Finding the biaxial strain in the (10-10) plane that gives CaZn2P2 (P-3m1) a target in-plane stress

This section searches for the biaxial strain in the (10-10) plane at which CaZn2P2 (P-3m1) has an in-plane stress of -2.687 GPa, within 0.500 GPa. The runs use PBEsol in GPAW. The data set covers -3, -1.5, +1.5 and +3 % and no intermediate settings.

Starting at +1.5 % gives a value of 2.286 GPa.

So far the result is too high, and more stretching needs more tensile stress. This points to -3 % as the next setting. It gives -5.432 GPa.

By a linear estimate from the last two runs, the target lies at about -1.4 %. Running at -1.5 %, the nearest available setting, gives -2.568 GPa.

Since this lies within the tolerance of the target, no further runs are needed.

Each run mentioned so far is given below, in order of execution.

| strain (%) | in-plane stress (GPa) |
|---|---|
| 1.5 | 2.286 |
| -3 | -5.432 |
| -1.5 | -2.568 |